This section determines the pressure at which the volume per atom of AlPO4 (P3_221) reaches 9.913 Å³, within 0.200 Å³. The question is answered by calculations with PBE in GPAW. Only the settings 0, 5, 10, 15 and 20 GPa are accessible to calculation.

A first calculation is carried out at 0 GPa and returns 13.761 Å³.

It is known that pressure lowers the volume per atom. As the value at this stage is too high, the search proceeds to 5 GPa, which gives 12.109 Å³.

The last two runs, joined by a straight line, indicate the target at roughly 11.6 GPa. The closest setting that can be used is 10 GPa, where the result is 11.141 Å³.

According to a linear estimate from the last two runs, the target lies at about 16.3 GPa. The calculation is carried out at 15 GPa, the nearest available setting, and produces 10.446 Å³.

A straight line fitted to the last two values meets the target at approximately 18.8 GPa. The run at 20 GPa, the setting closest to this estimate, returns 9.905 Å³.

The result is therefore close enough to the target of 9.913 Å³, and the search ends after five runs.